Among 15 crystals that contain sulfur, we looked for a maximum zone-centre phonon frequency without LO shift of 284.45 cm⁻¹, within 7.00 cm⁻¹. The maximum zone-centre phonon frequency without LO shift was computed with r2SCAN in VASP for one candidate at a time.

The mean atomic mass of each candidate is known and given in the table.

| candidate | structure | mean atomic mass (u) |
|---|---|---|
| Cu3AsSe3S | R3m | 66.8 |
| PdS | NiAs type | 69.2 |
| Ag3SI | R3 | 96.5 |
| PbSnS2 | Pmm2 | 97.5 |
| ZnS | zinc blende | 48.7 |
| SnPbSeS | Pmm2 | 109.2 |
| SrHfSb2S2 | P4mm | 95.6 |
| Cd4Te3S | Pmm2 | 108.1 |
| HgS | P6_3mc | 116.3 |
| CdCu2SnS4 | I-42m | 60.8 |
| Cd3HgS4 | P3m1 | 83.3 |
| InAgS2 | P3m1 | 71.7 |
| TlAgS | Pnma | 114.8 |
| CuS | P4_2/mmc | 47.8 |
| SnS2 | Fd-3m | 60.9 |

Earlier results for crystals that contain sulfur show that those with a higher mean atomic mass mostly have a lower maximum zone-centre phonon frequency without LO shift. We used this to guide the choice.

For TlAgS, the first candidate, the maximum zone-centre phonon frequency without LO shift is 265.87 cm⁻¹. The result falls short of the target. Cd4Te3S, with its lower mean atomic mass of 108.1 u, gives 253.46 cm⁻¹. The result for Cd4Te3S runs against the expected trend. So the mean atomic mass does not fully determine the outcome. To raise the result, we chose SrHfSb2S2, whose mean atomic mass is lower (95.6 u). This gives 286.36 cm⁻¹. This is the crystal that was sought.